Here we search 11 crystals of three elements for one with a mean nearest-neighbour distance of 2.72 Å, accepting a deviation of 0.03 Å. The calculations, made one candidate at a time, use PBE in Quantum ESPRESSO 7.5. For every candidate the mean atomic mass is already known, as listed in the following table.

| candidate | mean atomic mass (u) |
|---|---|
| SrTiO3 (Amm2) | 37 |
| Si8GeSn (R3m) | 42 |
| NbAl3O7 (Cmmm) | 26 |
| CoMo2S4 (C2/m) | 54 |
| KSn2Cl5 (I4/mcm) | 57 |
| Al2CoCu2 (Imm2) | 48 |
| Ge2TeSe (Pm) | 88 |
| ScGaN2 (P3m1) | 36 |
| HfMoP (P-62m) | 102 |
| YSc2N3 (P-3m1) | 37 |
| SrLaBi (I4/mmm) | 145 |

It helps to know a trend seen in earlier results for crystals of three elements: a higher mean atomic mass usually comes with a larger mean nearest-neighbour distance. We rely on this trend when picking candidates.

1. We begin with SrTiO3. Its mean nearest-neighbour distance comes out as 2.06 Å.
2. This is too low, so we next choose a crystal with a higher mean atomic mass: Ge2TeSe, whose mean atomic mass is 88 u. It gives 2.70 Å.

This is the crystal we were looking for, and the search ends here after two runs.